## Tuning the volume per atom of Ni3PtRu3Ge4 (P3m1) by varying the biaxial strain in the (0001) plane

For Ni3PtRu3Ge4 (P3m1), a volume per atom of 14.044 Å³ is wanted, with a tolerance of 0.008 Å³. The biaxial strain in the (0001) plane is changed from run to run, and the volume per atom is calculated each time with MACE-MPA-0 in MACE. Runs are restricted to a fixed set of settings, namely -2.25, -1.5, -0.75 and 0 %.

At −0.75 %, the first run gives 14.143 Å³. So far the result is too high. It is known that stretching a crystal usually gives it more volume. Accordingly, −1.5 % is tried next, and 14.090 Å³ is obtained. The next setting is found with a straight line through the last two runs, which meets the target at about −2.15 %. At −2.25 %, the nearest setting available, a value of 14.045 Å³ is obtained. This is within the tolerance, so the search is complete.